## Debye temperature among crystals of space group P-4m2

The question here is which of 10 crystals of space group P-4m2 reaches a Debye temperature of 424.5 K, give or take 9.0 K. We calculated the Debye temperature one candidate at a time, using PBEsol in the unnamed code.

From earlier calculations we already know the volume per atom for every candidate. These values are shown here:

```
candidate   volume per atom (Å³)
ZrTiCo2P2                  14.03
In2AsN                     20.96
NbAl2W5                    15.44
TiAl2W5                    15.21
ZnGeP2                     19.67
Al2Ni3Cu3                  11.37
Zr2AlSb3                   22.03
AlGaIn2Sb4                 31.60
TaIr2Mo5                   15.35
In2Ni2SnSb                 19.62
```

Previous results for crystals of space group P-4m2 suggest that the volume per atom and the Debye temperature tend to move in opposite directions: a larger volume per atom mostly means a lower Debye temperature. We let this guide our choice.

For AlGaIn2Sb4, our first candidate, we get a Debye temperature of 220.2 K.

The value is below the target, so we picked In2Ni2SnSb, which has a smaller volume per atom (19.62 Å³). Its result is 259.6 K.

This is too low, so next we tried a crystal with a smaller volume per atom: Al2Ni3Cu3, whose volume per atom is 11.37 Å³. It gives 476.5 K.

From a straight line through the last two results, the target lies at a volume per atom of about 13.35 Å³. The nearest candidate left is ZrTiCo2P2, with 14.03 Å³, giving 545.5 K.

With ZrTiCo2P2 the value moved the wrong way, even though the rule of thumb said otherwise. The volume per atom alone does not settle it, so we went on. We need to come down, so we choose NbAl2W5, whose volume per atom is larger, at 15.44 Å³. This gives 417.6 K.

That is close enough, so this is the one.